The question is at which strain along [11-20] under uniaxial stress the volume per atom of InSe (P-6m2) comes to 30.33 Å³ to within 0.01 Å³. It is answered by calculations with MACE-MPA-0+D3(BJ) in MACE. The available settings are limited to 0, +0.5, +1 and +1.5 %, and each run uses one of these.

Starting at 0 %, the calculation yields 30.19 Å³.

At this stage the result is too low, and stretching a crystal usually gives it more volume. Setting +1 % is therefore run next. It gives 30.33 Å³. The value is within the tolerance, which ends the search after two runs.